To find which of 17 crystals that contain selenium comes within 1 GPa of an elastic constant C13 of 50 GPa, I ran PBE in VASP 6.6.1 for one candidate at a time. The volume per atom for each candidate, from earlier calculations:

```
candidate    structure  volume per atom (Å³)
ZnCd3Te2Se2       P3m1                31.318
Mg2SnSe3         P-3m1                23.341
TlSe            I4/mcm                30.452
SnPb4Se5        I4/mmm                29.635
Pb3TeSeS          P3m1                30.688
MgCd3Se4          P3m1                29.098
MgSe          wurtzite                26.902
Zn2SeS           P-4m2                21.837
Zn3Cd2SeS4         R3m                23.169
Ba3Se2S          P-6m2                36.081
ZnAg2SiSe4         I-4                24.876
GeSn2Te2Se        P3m1                29.888
Cd3Hg2Te4Se      I-4m2                35.160
SnSe2            I-42d                34.570
Sn4PbSe5        I4/mmm                28.240
Cd2SeS            R-3m                22.219
LiInSe          P4/mmm                25.903
```

For crystals that contain selenium, earlier results show a lower elastic constant C13 mostly in those with a larger volume per atom. The search follows this. The search begins with GeSn2Te2Se, whose elastic constant C13 is 21 GPa. The value is too low, so a smaller volume per atom is needed. Zn2SeS, at 21.837 Å³, gives 51 GPa. So this crystal is the one that was wanted, and no further candidates need to be checked.